Here the goal is a density of 3.31 g/cm³ for P (R-3m), to within 0.01 g/cm³, by adjusting the biaxial strain in the (0001) plane. I did the calculations with r2SCAN+rVV10 in VASP 6.6.1. For this I'm restricted to runs at -3, -2, -1 and 0 %.

First I tried 0 %. That gives 3.25 g/cm³. At this point the value is too low. Since stretching a crystal usually lowers its density, I moved to -2 %, which gave 3.31 g/cm³. This is close enough to 3.31 g/cm³, so no further runs were needed.